This search asks which of 9 crystals of space group R3c that contain oxygen has a minimum direct gap of 3.456 eV, within 0.090 eV. We calculate the minimum direct gap with HSE06 in VASP 6.6.1, one candidate at a time. The mean atomic mass is available in advance for every candidate and appears in the table below.

```
candidate	mean atomic mass (u)
AlBiO3	56.8
AlInO3	38.0
InBiO3	74.4
ScAlO3	24.0
LiNbO3	29.6
ZnSnO3	46.4
CdSnO3	55.8
LiTaO3	47.2
MgTiO3	24.0
```

For crystals of space group R3c that contain oxygen, earlier results link a higher mean atomic mass to a smaller minimum direct gap in most cases, and the choice of the next candidate follows this trend.

1. For CdSnO3, the first candidate, the calculation yields 2.509 eV.
2. To raise the value, the next candidate is ZnSnO3, with a lower mean atomic mass of 46.4 u. It gives 3.151 eV.
3. A linear estimate through the last two results gives a mean atomic mass of about 41.9 u for the target. AlInO3, at 38.0 u, comes closest among those left and yields 4.191 eV.

After three runs, the search stops with no crystal found. The results and the search rule place the mean atomic mass of the wanted crystal between 38.0 u and 46.4 u. No untried candidate lies in this interval. The nearest value comes from ZnSnO3, with 3.151 eV.